**Exercise: a search through crystals of three elements for a chosen effective electron mass**

In this exercise, we search 10 crystals of three elements for one with an effective electron mass of 0.92 mₑ, to within 0.05 mₑ. Each candidate is calculated separately with RPBE in Quantum ESPRESSO 7.5. Before these calculations, all structures were relaxed with PBE.

The following table shows the minimum direct gap for all candidates, known from earlier calculations.

```
candidate	minimum direct gap (eV)
Al2SbAs (R3m)	0.4
ScTaO4 (P2_1/c)	3.8
AlInO3 (R32)	2.7
SnSiO4 (F-43m)	2.9
InPS4 (I-4)	2.5
KNbO3 (R3m)	3.4
Al3InAs4 (P-43m)	1.2
Si3Ge3N8 (R3)	3.0
Ga3AlN4 (Pm)	2.3
Mg2Hf3O8 (P6_3mc)	4.8
```

Earlier results tell us something useful here: among crystals of three elements, the effective electron mass is mostly larger when the minimum direct gap is larger. The choice of candidates follows this trend.

1. For SnSiO4, our first candidate, the calculation gives 0.48 mₑ.
2. We need a higher result, which points to a larger minimum direct gap. ScTaO4, with 3.8 eV, gives 1.44 mₑ.
3. A linear estimate gives a minimum direct gap of about 3.3 eV for the target. The nearest remaining candidate is KNbO3 (3.4 eV), which gives 0.93 mₑ.

This is within the tolerance, so this crystal is the one we were looking for.